# Selection of crystals that contain tungsten by Debye temperature

This entry searches 16 crystals that contain tungsten for a Debye temperature of 190.9 K, within 20.0 K. Each candidate is calculated in turn with PET-MAD-S 1.6 in UPET. The mean nearest-neighbour distances of the candidates come from earlier calculations. They are as follows.

```
candidate	structure	mean nearest-neighbour distance (Å)
WMoC	Pca2_1	2.1024
WSe3	P6/mmm	2.4463
WMo2O9	Cmmm	1.8960
AlHgW2O8	C2/c	1.8848
HfWN2	P-6	2.0933
Cu2WSnO6	R-3	1.9602
AlGaW2B2	C2/m	2.1622
WAs2	Cmc2_1	2.4759
W2S3O3	Fmmm	2.0678
ZrW2N3	Cmc2_1	2.1901
NbWSiC	P3m1	2.3077
TiWSn4	Fdd2	2.8240
NbW2Mo	Pm	2.7525
Ta3W	Fm-3m	2.8288
NbWAsC	Pmma	2.2660
WMoO4	P2_1/c	1.9640
```

Earlier results for crystals that contain tungsten show that a larger mean nearest-neighbour distance mostly goes with a lower Debye temperature. This guides the choice of candidates.

First candidate: WMoC, with a Debye temperature of 426.5 K.

Above the target. The search turns to NbW2Mo, whose mean nearest-neighbour distance is 2.7525 Å, a larger value. Its result is 338.6 K.

Too high. Ta3W is chosen next for its larger mean nearest-neighbour distance of 2.8288 Å. The result is 203.6 K.

That is close enough to 190.9 K. This crystal is the one looked for.